The task is to find a crystal with an isotopically pure lattice thermal conductivity at 300 K of 18.0 W/(m K), within 2.0 W/(m K), among 14 crystals that contain gallium. Each candidate is calculated separately with PBEsol in the unnamed code.

The following table gives the transverse speed of sound of the candidates. The values come from earlier calculations.

<table>
<tr><th>candidate</th><th>structure</th><th>transverse speed of sound (km/s)</th></tr>
<tr><td>Mg2GaIn3O8</td><td>R-3m</td><td>3.31</td></tr>
<tr><td>GaIn2Sb3</td><td>I-4m2</td><td>2.01</td></tr>
<tr><td>Al2GaSbAs2</td><td>P3m1</td><td>2.81</td></tr>
<tr><td>GaAs</td><td>zinc blende</td><td>2.86</td></tr>
<tr><td>ScGa5N6</td><td>P3m1</td><td>3.76</td></tr>
<tr><td>GaB2SbAs2</td><td>P3m1</td><td>3.52</td></tr>
<tr><td>Al3GaInSb5</td><td>R3m</td><td>2.39</td></tr>
<tr><td>Ga2In5Sb7</td><td>R3m</td><td>1.98</td></tr>
<tr><td>GaIn6P7</td><td>R3m</td><td>2.68</td></tr>
<tr><td>Ga5InSb6</td><td>P3m1</td><td>2.23</td></tr>
<tr><td>AlGaInAs3</td><td>P3m1</td><td>2.67</td></tr>
<tr><td>AlGaInSb3</td><td>P3m1</td><td>2.22</td></tr>
<tr><td>Ga2InSb3</td><td>Imm2</td><td>2.17</td></tr>
<tr><td>GaIn2SbAs2</td><td>I-4m2</td><td>2.15</td></tr>
</table>

Earlier results for crystals that contain gallium show that those with a higher transverse speed of sound mostly have a higher isotopically pure lattice thermal conductivity at 300 K. This trend guides the choice of the next candidate.

A first calculation for GaIn6P7 gives an isotopically pure lattice thermal conductivity at 300 K of 34.2 W/(m K). Since the value is too high, the next candidate should have a lower transverse speed of sound. For Ga5InSb6 (2.23 km/s), the result is 11.2 W/(m K). A linear estimate gives a transverse speed of sound of about 2.36 km/s for the target. Of the candidates left, Al3GaInSb5 lies closest, at 2.39 km/s. It gives 13.1 W/(m K). Too low a result points to a crystal with a higher transverse speed of sound. The choice is AlGaInAs3, with 2.67 km/s. It yields 17.4 W/(m K). This value is close enough to the target of 18.0 W/(m K). The search among the crystals ends here.